Using PBE in GPAW, we look through 14 films that contain selenium one by one for an ionisation energy of 5.80 eV, within 0.08 eV.

From previous calculations, the mean nearest-neighbour distance of each candidate is as follows.

| candidate | crystal structure | film | mean nearest-neighbour distance (Å) |
|---|---|---|---|
| Li2Ga2Se3S(11-20) | – | 8 Å, S at the surface | 2.3395 |
| NaCr2HgSe4(11-20) | – | 8 Å, Hg at the surface | 2.6025 |
| LiGaSe2(11-20) | R3m | 4.1 Å | 2.3681 |
| MgCdSe2(11-20) | P3m1 | 6.5 Å | 2.5680 |
| AlGaSe3(010) | Cc | 10.3 Å | 2.3876 |
| BaPbSeS(11-20) | R3m | 6.8 Å | 2.8092 |
| Zn3CdHg2Se6(010) | Cm | 19.0 Å | 2.5151 |
| NaCr2AgSe4(11-20) | – | 8 Å, Ag at the surface | 2.5243 |
| NaMo3Se3(0001) | P6_3/m | 4.5 Å | 2.6442 |
| MgZnSe2(11-20) | P3m1 | 6.2 Å | 2.4609 |
| PbSe(110) | rock salt | 8.8 Å | 2.8761 |
| In2CdSe4(101) | I-42m | 10.6 Å | 2.5679 |
| InCuSeS(11-20) | R3m | 6.0 Å | 2.3647 |
| BaSe(110) | rock salt | 14.1 Å | 3.2219 |

For films that contain selenium, previous results suggest that the ionisation energy is usually lower when the mean nearest-neighbour distance is larger. This steers the search.

1. Starting with NaMo3Se3(0001), the result is 4.27 eV.
2. Too low, then, so we look for a smaller mean nearest-neighbour distance and pick Li2Ga2Se3S(11-20) (2.3395 Å). The result is 5.77 eV.

This crystal is the one sought, which ends the search after two runs.